We want to know at which share of Hf replaced by Zr the Young's modulus of HfN (rock salt) comes to 344.14 GPa, give or take 0.80 GPa. The calculations were done with PET-OMat-S in UPET 0.3.1. Keep in mind that we can run it at 0, 25, 50, 75 and 100 %, and at no other setting.

The first run was at 75 %, with a result of 333.18 GPa. This is below the target, but a single run doesn't show which way to move. A second run at 100 % gave 328.13 GPa. Going by a straight line through the last two points, the target should be reached near 21 %. The nearest available setting, 25 %, gave 340.95 GPa. The linear estimate from the two latest runs is about 6 %. At 0 %, the nearest setting available, the result was 344.26 GPa. This result is close enough to 344.14 GPa, so no further runs are needed. The search took four runs in total.